At which share of Ga replaced by Al does the band gap of GaInSeS (Pm) come to 1.16 eV, to within 0.02 eV? Calculations with PBE+D3(BJ) in SIESTA are used to find out. Only the settings 0, 25, 50, 75 and 100 % can be run.

At 50 %, the calculated value is 1.07 eV. This is below the target. Since one run does not show which direction to take, a second run is made at 0 %. It gives 0.77 eV. The linear estimate is 65 %. The next run is therefore at 75 %, and it gives 1.16 eV. This is within the tolerance, and the search ends.